## Selecting one of the films with (100) faces by its work function

Which of 15 films with (100) faces has a work function of 4.635 eV, within 0.070 eV? The work function is calculated for one candidate at a time, with PBEsol in VASP. Earlier calculations provide the mean nearest-neighbour distance of all candidates. They are collected in the table below.

```
candidate         crystal structure                    film  mean nearest-neighbour distance (Å)
LiZrSiAs(100)                P4/nmm                   3.6 Å                                 2.49
MnFeGe4(100)                   I422                  11.7 Å                                 2.42
TiSi2(100)                     Fddd                   4.8 Å                                 2.45
Al2Sn2IBrN4(100)                  –   7 Å, I at the surface                                 2.02
CuSnO2(100)                    I4mm                   7.7 Å                                 2.00
NbVS4(100)                     Cmmm                  12.3 Å                                 2.32
CuAgO(100)                   P4_322                   8.8 Å                                 1.90
Ni2Cu5(100)                    C2/m                   4.1 Å                                 2.40
Cu2GeSe3(100)                  Imm2                   8.0 Å                                 2.35
VCo2MoSi2(100)               Pmn2_1                   3.5 Å                                 2.32
FeCoB2(100)                  Pmn2_1                   6.0 Å                                 1.92
NaYBi(100)                   I4/mmm                   9.6 Å                                 3.13
CoAg2Sn(100)                 P4/nmm                   8.2 Å                                 2.64
BaSr2Si3(100)                     –  7 Å, Sr at the surface                                 2.84
Ir6Ru(100)                     C2/m                   4.2 Å                                 2.56
```

The search was guided by earlier results for films with (100) faces. In these, the work function is mostly smaller where the mean nearest-neighbour distance is larger.

FeCoB2(100) is calculated first. Its work function comes out as 5.154 eV. The result is too high. The next crystal, VCo2MoSi2(100), has a larger mean nearest-neighbour distance of 2.32 Å. It yields 4.730 eV. A straight line through the last two results puts the target at a mean nearest-neighbour distance of about 2.41 Å. Of the remaining candidates, MnFeGe4(100) comes nearest, with 2.42 Å. It gives 4.631 eV. The crystal meets the condition. The search took three runs.